Crystals that contain indium: screening by minimum direct gap

Target: a minimum direct gap of 1.6 eV ± 0.1 eV, sought among 10 crystals that contain indium. Each candidate is a separate LDA calculation in GPAW 26.7.0. The crystal structures had been relaxed beforehand with PBEsol, not with the method used for these calculations.

The table below gives the known mean atomic mass for every candidate.

```json
[
  {"candidate": "YAl2InN4 (P3m1)", "mean atomic mass (u)": 39},
  {"candidate": "AlGa4InN6 (Cm)", "mean atomic mass (u)": 42},
  {"candidate": "In2O3 (Pbcn)", "mean atomic mass (u)": 56},
  {"candidate": "Ga2In3N5 (Cm)", "mean atomic mass (u)": 55},
  {"candidate": "InBO3 (R-3c)", "mean atomic mass (u)": 35},
  {"candidate": "AlInCdO4 (R3m)", "mean atomic mass (u)": 45},
  {"candidate": "GaInO3 (I4/mcm)", "mean atomic mass (u)": 47},
  {"candidate": "GaInN2 (R-3m)", "mean atomic mass (u)": 53},
  {"candidate": "Mg2Ga3InO8 (R-3m)", "mean atomic mass (u)": 36},
  {"candidate": "LiInO2 (R-3m)", "mean atomic mass (u)": 38}
]
```

For crystals that contain indium, earlier results link a higher mean atomic mass to a smaller minimum direct gap in most cases, so candidates were chosen with this in mind. The search begins with LiInO2, whose minimum direct gap comes out at 2.5 eV. To bring the value down, a candidate with a higher mean atomic mass is needed. GaInO3, whose mean atomic mass is 47 u, gives 0.5 eV. On a linear estimate the target corresponds to a mean atomic mass of about 42 u. Among those left, AlGa4InN6 lies closest with 42 u. Its result is 1.7 eV. The search ends with this crystal, whose result is within the tolerance.